Searching crystals of space group P4/mmm for a target transverse speed of sound

The aim is to find, among 8 crystals of space group P4/mmm, one whose transverse speed of sound is 3.91 km/s within 0.08 km/s. Candidates are done one at a time, with PBEsol in the unnamed plane-wave code.

The mean atomic mass of each candidate is listed below. These values are already known.

```
candidate	mean atomic mass (u)
Cs2AuPBr6	97.3
Sc3AlCu2	48.2
Ta3NbC4	85.5
Ba2ZrTiO6	51.0
Y2ZnPt	109.6
NaLaZr2O6	44.0
CuAg2Rh	95.5
Al5RhWMo	64.7
```

Earlier results on crystals of space group P4/mmm give a trend. Where the mean atomic mass is higher, the transverse speed of sound is mostly lower. The choice of candidate follows it. First comes CuAg2Rh, with a transverse speed of sound of 2.16 km/s. The value is too low. So the next pick is Ba2ZrTiO6, whose mean atomic mass is lower, at 51.0 u. It gives 4.11 km/s. The result is above the target, so a crystal with a higher mean atomic mass comes next. This is Al5RhWMo, with 64.7 u. Its result is 3.05 km/s. After three runs, the search stops here. The wanted crystal should have a mean atomic mass from 51.0 u to 64.7 u. This follows from the results so far and the search rule. No remaining candidate lies in that window. The closest result was for Ba2ZrTiO6, with 4.11 km/s.